For CdS (rock salt), the transverse speed of sound should reach 2.12 km/s, within 0.02 km/s. The share of S replaced by Se needed is found with PBE in VASP. Calculations are available only at 0, 25, 50, 75 and 100 %.

The first result, at 25 %, is 2.32 km/s.

The value is too high. With one run the direction is unknown, so a second is made at 50 %, giving 2.22 km/s.

Through the last two results, a straight line meets the target at about 75 %, so the next run is at 75 %. It gives 2.12 km/s.

That is close enough to 2.12 km/s. The search needed three runs in all.

All runs described above are collected here in order.

```
share replaced (%)  transverse speed of sound (km/s)
25                                              2.32
50                                              2.22
75                                              2.12
```